Target: an in-plane stress of 2.4 GPa for W4SeS7 (R3m), with a tolerance of 0.2 GPa. We vary the biaxial strain in the (0001) plane and calculate each case with GFN1-xTB in tblite. The available runs are at -1, -0.5, +0.5 and +1 % only.

The first calculation is at -0.5 %, and it gives -1.2 GPa. The value so far is too low. Since more stretching needs more tensile stress, the next setting to try is +1 %, and it gives 2.3 GPa. The result matches 2.4 GPa within the tolerance, which ends the search after two runs.